A prescribed density for Zn2Al3GaO8 (Cm) and the biaxial strain in the (010) plane required to reach it

The biaxial strain in the (010) plane at which the density of Zn2Al3GaO8 (Cm) attains 5.147 g/cm³, to within 0.010 g/cm³, is to be determined. For this purpose, calculations are carried out with LDA using VASP 6.6.1. The settings open to calculation are restricted to -4.5, -3, -1.5 and 0 %.

The starting point is 0 %, for which 4.954 g/cm³ is found. The value obtained so far is too low. Since stretching a crystal usually lowers its density, the next run is made at −1.5 %, which gives 5.025 g/cm³. If the last two runs are joined by a straight line, the target is reached at about −4.1 %. The nearest setting that can be used is −4.5 %, where the value is 5.153 g/cm³. This value lies within the tolerance of the target, so the search is concluded after three runs.

The following table records all of the runs described above, in chronological order.

```
strain (%),density (g/cm³)
0,4.954
-1.5,5.025
-4.5,5.153
```